Which of 13 crystals that contain tin has a band gap of 2.30 eV, within 0.10 eV? The band gap is computed one candidate at a time with RPBE in VASP 6.6.1. All structures had been relaxed with PBEsol before these runs. Known mean atomic mass of each candidate:

| candidate | structure | mean atomic mass (u) |
|---|---|---|
| Si3Ge4Sn3 | R3m | 73.1 |
| Sn2IF3 | Cmcm | 70.2 |
| Ca2SnO4 | P2_1/c | 37.6 |
| CuPdSn2 | Pnnm | 101.8 |
| Sr2HfSnO6 | I4/m | 56.8 |
| Si3GeSn4O16 | Immm | 37.0 |
| SnSiO4 | Cmmm | 35.1 |
| Cs2SnBr6 | Fm-3m | 96.0 |
| HfSnS4 | P-4m2 | 70.9 |
| TiMo2SnSe8 | C2/m | 82.5 |
| SnO2 | Pa-3 | 50.2 |
| CdSnAs2 | R-3m | 95.2 |
| SiGeSn | Ima2 | 73.1 |

For crystals that contain tin, previous calculations show mean atomic mass and band gap mostly moving in opposite directions: a higher mean atomic mass, a smaller band gap. The choice follows from that. Si3Ge4Sn3 goes first and gives a band gap of 0.00 eV. Fell short. Next, SnSiO4, whose mean atomic mass is lower at 35.1 u, gives 2.25 eV. That is the one, so no further candidates need to be checked.